The question is which of 13 single layers reaches an ionisation energy of 7.71 eV, within 0.10 eV. Candidates are calculated one after another using LDA in ABINIT 10.8.3. These calculations use structures previously relaxed with PBE. From earlier calculations, band gap for each candidate is as follows.

```
candidate  band gap (eV)
InS                 1.49
InTe                1.20
CdGeCl6             2.39
PbI2                2.35
CdSnCl6             2.80
CrS2                0.96
InI                 2.04
InSe                1.24
CdI2                2.32
SnI2                1.92
InCl                2.65
CdSiCl6             3.59
InBr                2.29
```

Guide for the choice: in earlier results for single layers, band gap and ionisation energy mostly rise together, a larger band gap with a higher ionisation energy.

1. First candidate: InI, with an ionisation energy of 5.17 eV.
2. Since the value is too low, CdSiCl6 is tried next for its larger band gap of 3.59 eV. It gives 7.76 eV.

The search ends here, with this crystal as the answer.